## Biaxial strain in the (001) plane as a route to a target density in SrTiO3 (cubic perovskite)

The question is at which biaxial strain in the (001) plane the density of SrTiO3 (cubic perovskite) reaches 4.969 g/cm³, within 0.010 g/cm³. Calculations with PBEsol in CP2K 2026.2 answer it. Calculations are available only at 0, +1, +2 and +3 %, so the answer must be chosen from these settings.

At 0 %, the starting point, the result is 5.105 g/cm³.

The value so far is too high. Since stretching a crystal usually lowers its density, the next run uses +1 %, which gives 5.033 g/cm³.

The last two points, joined by a straight line, meet the target at roughly +1.9 %. The closest available setting is +2 %, with a result of 4.962 g/cm³.

This agrees with the target of 4.969 g/cm³ within the tolerance, so the search ends after three runs.